## Selection by effective hole mass among crystals of four elements

Among 9 crystals of four elements, a crystal with an effective hole mass of 2.4 mₑ is sought, within a tolerance of 0.1 mₑ. Each candidate is calculated in turn, with PBEsol in SIESTA 5.4.2. The geometries were not relaxed in these calculations but taken from an earlier relaxation with r2SCAN. For each candidate, the minimum direct gap is available from earlier work and is summarised here.

```
candidate           minimum direct gap (eV)
Ca2TaBiO6 (Amm2)                      3.442
Zn4PbTe4Se (R3m)                      0.666
Sr2ScTaO6 (P4/mmm)                    1.422
Li2TaBiO6 (R3)                        1.750
Sc3AlInN5 (R3m)                       1.562
Y2ScInN4 (Cm)                         1.252
Zn2GeSnO6 (R3)                        1.991
LuScTa2O8 (P2)                        4.019
Y2ScAlN4 (Cm)                         1.086
```

For crystals of four elements, previous results indicate that the effective hole mass is mostly larger when the minimum direct gap is larger. This is used to order the candidates. The first calculation, for Ca2TaBiO6, yielded 1.5 mₑ. As the value is too low, the search moved to a larger minimum direct gap, choosing LuScTa2O8 (4.019 eV). The calculation gave 2.4 mₑ. This identifies the crystal in question, and no further candidates were examined.